We screened 11 crystals that contain tantalum for a formation energy of -1.3541 eV/atom, within 0.1000 eV/atom, by calculating one candidate at a time with PBE in SIESTA. For all candidates, the mean atomic mass was available beforehand and is listed below.

```
candidate,structure,mean atomic mass (u)
HfTaV4,R-3m,93.9
KTaO3,cubic perovskite,53.6
TaNbSi4,Pmma,64.4
TaVN2,P31m,65.0
TaAlCo,Cmmm,89.0
ScTaO4,P2_1/c,48.3
HfTaNbN3,I4mm,82.4
KSc2TaO6,P4mm,40.6
TiTaAl8,P2/m,44.5
Ta2O5,Pmm2,63.1
ZrTa2C3,C2/m,81.5
```

Candidates were chosen according to earlier findings for crystals that contain tantalum, in which a higher mean atomic mass mostly accompanied a higher formation energy.

For KTaO3, calculated first, the formation energy came out as -2.7327 eV/atom.

The result fell short of the target, so a candidate with a higher mean atomic mass was calculated next. For ZrTa2C3, with 81.5 u, the result was -0.8228 eV/atom.

This result was too high, so a crystal with a lower mean atomic mass was taken next: TaVN2, with 65.0 u, gave -1.2815 eV/atom.

The result met the target of -1.3541 eV/atom within the tolerance, and this crystal was taken as the one sought.